The search looks for the biaxial strain in the (100) plane that brings the density of MoP2 (Cmc2_1) to 5.80 g/cm³ within 0.02 g/cm³, using r2SCAN+rVV10 calculations in the unnamed code. The available settings are -2, -1, 0, +1 and +2 %. Runs at other settings are not possible.

A first run at 0 % yields 5.96 g/cm³.

So far the value is too high. Given that stretching a crystal usually lowers its density, +2 % is run next and produces 5.80 g/cm³. With this result inside the tolerance, the search for 5.80 g/cm³ is complete.